A crystal with a band gap of 2.2 eV, within a tolerance of 0.1 eV, is sought among 13 crystals that contain tellurium. Calculations are performed one crystal at a time, with rSCAN in GPAW 26.7.0. These calculations start from structures relaxed with a different method, PBEsol. The mean atomic mass is known for all candidates, as shown in the table.

```
candidate   structure  mean atomic mass (u)
Zn3Te2S          P3m1                  80.6
NaLiGeTeO6         R3                  32.6
RuTe2            Pnnm                 118.8
Sr4Te3Se        Pm-3m                 101.5
Be4Te3Se        P-4m2                  62.2
AlCuTe2          P3m1                  86.4
MgTe         wurtzite                  76.0
InCuTeS           R3m                  84.5
BiSbTe3          C2/m                 142.7
Hg4Te3Se        P-43m                 158.0
MnTe        NiAs type                  91.3
CdTe         wurtzite                 120.0
PbTe         P6_3/mmc                 167.4
```

The choice of candidates is guided by earlier results for crystals that contain tellurium, in which a higher mean atomic mass mostly goes with a smaller band gap. The search begins with RuTe2, giving 0.6 eV. To bring the value up, the next pick had a lower mean atomic mass. It was Be4Te3Se, whose mean atomic mass was 62.2 u, and the result was 2.2 eV. This crystal reproduces 2.2 eV within the tolerance and is therefore the one that was looked for.